I looked for the thickness of a film with (001) faces at which the minimum direct gap of CaO (rock salt) hits 2.86 eV (tolerance 0.02 eV), using PBE in VASP 6.6.1. Runs are only available at 4.8, 9.7, 14.5 and 19.4 Å.

Starting at 4.8 Å: 2.57 eV. Since the starting run used an extreme setting and fell short, everything left lies on one side of it. 9.7 Å is next and gives 2.86 eV. That is within the tolerance, so the search stops here.